**Crystals of two elements screened for heat capacity at 300 K**

The task is to find, among 12 crystals of two elements, one with a heat capacity at 300 K of 25.1 J/(K·mol of atoms), within 0.1 J/(K·mol of atoms). Candidates are calculated one by one with PET-OMAD-S in UPET. The mean atomic mass is known for every candidate. It is given below:

```
candidate           mean atomic mass (u)
CdP4 (P2_1/c)                         47
InP (P4_2/mnm)                        73
MgPd3 (Cu3Au type)                    86
CaF2 (Pnma)                           26
Zr3Au (Pm-3n)                        118
Au2Sn (I4/mmm)                       171
OsS2 (Pnnm)                           85
AuPt (P4/mmm)                        196
NiMo3 (Cu3Au type)                    87
Ag3Pt (Cu3Au type)                   130
Al3Ag (Cmmm)                          47
PdSi (P2_13)                          67
```

For crystals of two elements, mean atomic mass and heat capacity at 300 K mostly rise together in earlier results. A higher mean atomic mass thus points to a higher heat capacity at 300 K. This rule is limited to crystals of two elements.

First comes CdP4. The calculated heat capacity at 300 K is 21.8 J/(K·mol of atoms).

The result is below the target, so we pick a crystal with a higher mean atomic mass. This is Au2Sn, with 171 u. It yields 26.2 J/(K·mol of atoms).

The last two results, joined by a straight line, suggest a mean atomic mass of about 140 u. Next is Ag3Pt, whose mean atomic mass of 130 u comes nearest. It gives 25.1 J/(K·mol of atoms).

Its result lies within the tolerance of the target value, 25.1 J/(K·mol of atoms). This crystal is the one sought.